Among 8 crystals of space group Pmm2, a crystal with a density of states near the Fermi level of 0.425 states/eV per atom, within 0.010 states/eV per atom, is sought. Candidates are calculated one after the other with r2SCAN in VASP. Relaxation of the crystal structures was carried out earlier with PBE+D3(BJ).

Each candidate is listed below with its mean atomic mass, which was known beforehand.

\begin{tabular}{lr}
\hline
candidate & mean atomic mass (u) \\
\hline
B3SbN4 & 26.28 \\
AlP3N4 & 21.99 \\
ZrMoPCl & 63.40 \\
ScB3N4 & 16.68 \\
Fe4Te3S & 79.78 \\
ZrMoPI & 86.26 \\
InB3N4 & 25.41 \\
ZrMoPBr & 74.51 \\
\hline
\end{tabular}

The selection is guided by a trend seen in earlier results for crystals of space group Pmm2: where the mean atomic mass is higher, the density of states near the Fermi level is mostly higher as well.

A first calculation was made for ZrMoPBr, giving 0.447 states/eV per atom.

That is too high, so the next candidate should have a lower mean atomic mass: ZrMoPCl, with a mean atomic mass of 63.40 u. It gives 0.420 states/eV per atom.

Since this crystal meets the target, it is taken as the result of the search, which required two runs.